Calculations with PBE in Quantum ESPRESSO 7.5 locate the biaxial strain in the (10-10) plane that brings the in-plane stress of SiO2 (P6_222) to 4.348 GPa, within 0.400 GPa. Values exist only at -2, -1, +1 and +2 %, with no intermediate settings.

A first calculation at -2 % yields -4.216 GPa. The result is too low, and because more stretching needs more tensile stress, the correction points toward -1 %. The run there gives -2.089 GPa. A linear estimate places the target at about +2.0 %. The run at the nearest setting, +2 %, yields 4.135 GPa. As this lies within the tolerance, no further runs are needed. The search took three runs.